Calculations at the PBE level in Quantum ESPRESSO are used here to find at which strain along [0001] under uniaxial stress the electronic permittivity of LaYS3 (P3m1) equals 6.918, within 0.007. Runs are possible only at the following settings: 0, +1.2, +2.4 and +3.6 %.

The search begins at +2.4 %, which gives 6.870. As the value is below the target and the direction is not yet known, a run at 0 % follows. The result is 6.938. A straight line through the last two runs reaches the target at about +0.7 %. The nearest available setting is +1.2 %, which gives 6.901. The search ends without a setting that meets the tolerance. Results for the neighbouring settings 0 % and +1.2 % bracket 6.918, yet both miss it. Closest is +1.2 %, with 6.901, and linear interpolation places the target near +0.6 %.